## A search among crystals that contain magnesium for a given formation energy: progress report

The question is which of 14 crystals that contain magnesium has a formation energy of −1.754 eV/atom, within 0.080 eV/atom. We calculate the formation energy with PBEsol in GPAW, one candidate at a time. To guide the choice, the table gives the mean atomic mass of every candidate, which we already have.

| candidate | structure | mean atomic mass (u) |
|---|---|---|
| MgIn4CuS8 | F-43m | 57 |
| Mg2CrMoO8 | Amm2 | 27 |
| MgAg2SiTe4 | I-4 | 97 |
| MgMnO2 | R-3m | 28 |
| MgZnTe2 | Pmn2_1 | 86 |
| Na2Mg2SeC | Pmm2 | 31 |
| MgZn2Au | Heusler | 88 |
| MgZrRuSn | F-43m | 84 |
| MgZnSn2Se4 | Pm | 80 |
| MgZn2Se3 | Imm2 | 65 |
| MgZnO2 | P-6m2 | 30 |
| Mg2ZrSiO6 | Pmm2 | 26 |
| Mg2Zn3CdO6 | P3m1 | 38 |
| MgGeAs2 | Pna2_1 | 62 |

A useful guide comes from earlier results for crystals that contain magnesium: where the mean atomic mass is higher, the formation energy is mostly higher as well.

1. A first run for MgZnO2 yields −2.059 eV/atom.
2. This falls short of the target. A candidate with a higher mean atomic mass is needed, and Mg2Zn3CdO6, with a mean atomic mass of 38 u, gives −1.761 eV/atom.

This crystal meets the target within the tolerance, so no further candidates were needed after two runs.